Solution: tuning the effective electron mass of KCl (rock salt) through the share of Cl replaced by I

Here I determine the share of Cl replaced by I at which KCl (rock salt) reaches an effective electron mass of 0.352 mₑ, within 0.006 mₑ, by calculation with PBEsol in Quantum ESPRESSO. For the calculations, I am limited to 0, 25, 50, 75 and 100 %.

A first run at 0 % yields 0.436 mₑ. Starting from the extreme setting gave a value that is too high, so I move inward to 25 %. The result is 0.407 mₑ. A linear estimate from the last two runs puts the target at about 72 %. I use the nearest setting, 75 %, and obtain 0.348 mₑ. This is within the tolerance, so the search ends here after three runs.